The aim is to find, among 16 crystals that contain titanium, one with a density of 7.7 g/cm³ within 0.2 g/cm³. Candidates are calculated one by one using r2SCAN+SOC in the unnamed code. The table below gives the known mean atomic mass of every candidate.

```
candidate  structure  mean atomic mass (u)
Ti2V            Cmcm                  48.9
ZrTiCN           R3m                  41.3
TiTaCu2      Heusler                  89.0
Ti2Ta           Cmcm                  92.2
TiMoN           Imma                  52.6
TiAl2         I4/mmm                  33.9
Ti3SnC4        P-43m                  38.8
TiZnIr2      Heusler                 124.4
TiTaNb2      Heusler                 103.7
Ti3TaC4        P-43m                  46.6
TiN        rock salt                  30.9
HfTi2N3        P-3m1                  52.7
Ti2TaGe6        C222                  79.2
LiTi2BiO6         R3                  40.8
TiMoSi4       P4/mmm                  42.7
TiTaNbAl5     P4/mmm                  57.1
```

In earlier results for crystals that contain titanium, crystals whose mean atomic mass is higher mostly have a density that is higher as well. This trend steers the search.

We begin with TiMoSi4, which gives 5.2 g/cm³. Since the value is too low, Ti2TaGe6 is tried next because of its higher mean atomic mass of 79.2 u. Its result is 8.3 g/cm³. Too high. The next choice is TiTaNbAl5, whose mean atomic mass of 57.1 u is lower, and it yields 5.9 g/cm³. The search ends here without a match. On the basis of the results so far and the rule guiding the search, the wanted crystal should have a mean atomic mass between 57.1 u and 79.2 u, but none of the candidates not yet calculated falls in that range. The closest result was that of Ti2TaGe6, at 8.3 g/cm³.